Calculations with LDA, run in GPAW, are used here to find the strain along [100] under uniaxial stress that brings the minimum direct gap of Ge4TeSe2S (Pm) to 0.675 eV within 0.006 eV. The structures themselves come from an earlier relaxation with rev-vdW-DF2. Runs are possible at -2, -1, 0, +1 and +2 %, and at no other settings.

Starting at −2 %, the calculation gives 0.580 eV.

A shortfall at the very edge of the range tells us where not to look. The search therefore continues on the one remaining side with 0 %, which returns 0.647 eV.

A straight line through the last two runs reaches the target at about +0.8 %. The nearest available setting is +1 %, which gives 0.672 eV.

That is within the tolerance, so the search ends after three runs.